Target: a defect formation energy of 5.4 eV, within 0.1 eV. Candidates: 10 zirconium vacancies. Method: PET-OMat-S in UPET, one candidate per run. Known values of outward shift of the neighbours from earlier calculations:

| candidate | crystal structure | defect | mean outward shift of neighbours (Å) |
|---|---|---|---|
| Zr3CN2 | P-3m1 | Zr vacancy (next to 6 N), cell of 23 atoms | 0.116 |
| ZrTiH2 | Pmmm | Zr vacancy, cell of 31 atoms | −0.148 |
| ZrNbCN | R3m | Zr vacancy, cell of 27 atoms | 0.059 |
| ZrHfSe4 | R-3m | Zr vacancy, cell of 23 atoms | 0.008 |
| Zr2CuSb3 | P-4m2 | Zr vacancy, cell of 23 atoms | −0.031 |
| Zr6AlSiC4 | P-6m2 | Zr vacancy (site 1 of 3), cell of 35 atoms | 0.130 |
| ZrC | rock salt | Zr vacancy, cell of 31 atoms | 0.122 |
| ZrHfTi2N4 | Pmm2 | Zr vacancy, cell of 31 atoms | 0.074 |
| ZrHfN2 | P-6m2 | Zr vacancy, cell of 35 atoms | 0.104 |
| ZrSi | Cmcm | Zr vacancy, cell of 23 atoms | −0.043 |

In earlier results for zirconium vacancies, a higher defect formation energy mostly comes with a larger outward shift of the neighbours. Candidates are chosen with this in mind. The search begins with the Zr vacancy in ZrSi, which gives 1.8 eV. Since the value is too low, we try the Zr vacancy in Zr3CN2. Its outward shift of the neighbours of 0.116 Å is larger. The result is 3.7 eV. Below the target, the search moves to a larger outward shift of the neighbours and takes the Zr vacancy in Zr6AlSiC4 (0.130 Å). This gives 5.4 eV. The tolerance is met. The search is complete after three runs.